For SiO2 (P4_12_12), we search for the thickness of a film with (001) faces that gives an electron affinity of 4.187 eV within 0.007 eV, calculating each setting with PBE+D3(BJ) in SIESTA. Keep in mind that the geometries come from a PBEsol relaxation carried out beforehand. Keep in mind that calculations are available only at 5.3, 10.6, 15.8 and 21.1 Å, so the answer has to be one of these settings.

We start at 10.6 Å and obtain 4.157 eV. Since the result lies below the target and a single run shows no trend, we add a run at 15.8 Å. It gives 4.081 eV.

Moving away from the target tells us to reverse. A run at 5.3 Å yields 4.190 eV. That is within the tolerance, which ends the search after three runs.

To close, the table shows all runs in the order in which they were made.

```
thickness (Å)  electron affinity (eV)
10.6                            4.157
15.8                            4.081
5.3                             4.190
```